# Which of the crystals of three elements has the wanted Debye temperature

Calculations with MACE-MPA-0 in MACE, one candidate at a time, should find which of 11 crystals of three elements has a Debye temperature of 295 K within 9 K.

We know the volume per atom of each candidate from earlier calculations, and the table shows these values.

| candidate | volume per atom (Å³) |
|---|---|
| Ta2NbN3 (Imm2) | 11.4 |
| NiAuSn2 (P-31m) | 20.7 |
| MnZnPd4 (P2_1/m) | 15.1 |
| ZrNi2Sn (P6_3/mmc) | 16.1 |
| ZrVSi4 (P2) | 14.5 |
| Ba2CdO3 (Pnma) | 19.0 |
| Ba3SnO (Pm-3m) | 33.2 |
| TaNb5O15 (P1) | 13.5 |
| NbMoN (P3m1) | 12.7 |
| CoPtSi (Pm) | 13.0 |
| Ga3As2P (P3m1) | 22.7 |

Earlier results for crystals of three elements show that those with a larger volume per atom mostly have a lower Debye temperature, and this guides the choice of the next candidate.

1. The first candidate, CoPtSi, gives 322 K.
2. Since the value is too high, we choose MnZnPd4, with a larger volume per atom of 15.1 Å³. The calculation gives 289 K.

With this result, the search has found the crystal it needs.